**Locating the strain along a shortest lattice vector under uniaxial stress that yields a desired band gap for Sb2S3 (single layer)**

At which strain along a shortest lattice vector under uniaxial stress does the band gap of Sb2S3 (single layer) reach 0.545 eV, within 0.020 eV? We answer this with LDA calculations in FLEUR. Prior relaxation of the structures used PBEsol. No setting other than 0, +1.2, +2.4 and +4.8 % can be sampled.

Starting from +4.8 %, the calculation gives 0.262 eV. The first run used a setting at one end of the available range and gave a value below the target, so only settings on one side remain. The next run, at +1.2 %, gives 0.549 eV. The search is complete after two runs, since this value matches the target within the tolerance.